The task is to find, among 11 crystals of three elements, one with a maximum zone-centre phonon frequency without LO shift of 374.2 cm⁻¹, give or take 20.0 cm⁻¹. Candidates are calculated one by one with r2SCAN in VASP 6.6.1.

The table that follows sets out the volume per atom for each candidate, taken from earlier calculations.

```
candidate	volume per atom (Å³)
ZrSO (half-Heusler)	15.90
HfNiSn (half-Heusler)	18.63
MgHgTe2 (I-42d)	34.59
SrSnO3 (cubic perovskite)	13.42
ThOs2B2 (Fddd)	15.22
MgIr2Si (Heusler)	13.37
MgGeN2 (P3m1)	11.94
ScInN2 (R-3m)	12.07
CdSnS2 (P4/mmm)	22.21
CdPbS2 (P4/mmm)	23.51
Ga3SbAs2 (Imm2)	24.66
```

Among crystals of three elements, a larger volume per atom has usually gone together with a lower maximum zone-centre phonon frequency without LO shift. That pattern steers the search.

The first candidate is Ga3SbAs2, with a maximum zone-centre phonon frequency without LO shift of 261.9 cm⁻¹.

Too low, so we turn to a smaller volume per atom, choosing CdPbS2 (23.51 Å³), which gives 180.2 cm⁻¹.

The result for CdPbS2 is further from the target than before, against the rule of thumb, which means the volume per atom does not tell the whole story. The search goes on regardless. Since the value is below the target, a crystal with a smaller volume per atom comes next. HfNiSn, whose volume per atom is 18.63 Å³, yields 227.9 cm⁻¹.

That is too low, so the next candidate should have a smaller volume per atom: ThOs2B2, with 15.22 Å³. It gives 811.8 cm⁻¹.

From the last two results, the linear estimate is a volume per atom of about 17.78 Å³. ZrSO comes nearest among those not yet tried, with 15.90 Å³, and gives 376.3 cm⁻¹.

That settles it: this is the crystal that meets the target of 374.2 cm⁻¹.